The task is to find the strain along [11-20] under uniaxial stress that brings the minimum direct gap of AlN (wurtzite) to 5.60 eV, within 0.01 eV. Calculations with HSE06@PBE in GPAW answer it. Before these calculations, PBEsol relaxes all crystal structures. At present the workflow accepts just the settings -2.4, -1.6, -0.8 and 0 %.

We start at -1.6 % and get 5.66 eV. Since the value is too high and one point gives no direction, we make a second run at -0.8 %. It yields 5.60 eV. The value is close enough to 5.60 eV, so no further runs follow.